Reaching a target density for TaAlO4 (Pbcn) by adjusting the strain along [010] under uniaxial stress

Which strain along [010] under uniaxial stress gives TaAlO4 (Pbcn) a density of 7.381 g/cm³? We accept any result within 0.006 g/cm³. To find out, we run PET-OMat-S calculations in UPET. Only the following settings can be chosen for a run: -2, -1, 0, +1 and +2 %.

We begin at −1 %. The first run gives 7.345 g/cm³. The current value is too low. Here the physics helps, since stretching a crystal usually lowers its density. The next setting is therefore −2 %. It gives 7.378 g/cm³. This is within the tolerance. So the search stops here.